## The Debye temperature of crystals of space group Pm that contain carbon: selecting a candidate with a desired value

Which of 9 crystals of space group Pm that contain carbon has a Debye temperature of 853.53 K, to within 20.00 K? To answer this, the Debye temperature is calculated with PBEsol in the unnamed plane-wave code for one candidate at a time.

The table below lists the volume per atom of each candidate, taken from earlier calculations.

| candidate | volume per atom (Å³) |
|---|---|
| Si7PbC8 | 11.155 |
| ZrSi7C8 | 11.007 |
| HfSi7C8 | 10.968 |
| Si7GeC8 | 10.522 |
| Ta2WCN2 | 11.147 |
| Si7SnC8 | 10.966 |
| Ta2VCN2 | 10.689 |
| Si6SnC | 18.787 |
| SiC3N4 | 7.422 |

Earlier results for crystals of space group Pm that contain carbon show that those with a larger volume per atom mostly have a lower Debye temperature, and this guides the choice of candidates. Si7SnC8 is calculated first and gives 957.91 K. Since the value exceeds the target, the next candidate should have a larger volume per atom. The choice falls on Si7PbC8 (11.155 Å³), which gives 849.55 K. The result matches the target of 853.53 K, so this crystal is the one sought.